What biaxial strain in the (0001) plane brings the band gap of ZnGeO3 (R-3) to a target value

Using r2SCAN in the unnamed plane-wave code, I searched for the biaxial strain in the (0001) plane at which ZnGeO3 (R-3) has a band gap of 2.78 eV, within 0.04 eV. Settings other than -2.4, -1.2, 0, +1.2 and +2.4 % could not be run, so only those values are covered.

The first run, at −2.4 %, gives 3.51 eV.

With the first run at the end of the range already too high, the search could only move one way. Running −1.2 % gave 3.37 eV.

Still short of the target after a step the right way, so the run goes on to 0 %. It gives 3.19 eV.

Linearly, the last two runs point to about +2.7 %. I used +2.4 %, the nearest setting, and got 2.77 eV.

Close enough: the result is within tolerance, and four runs were needed in total.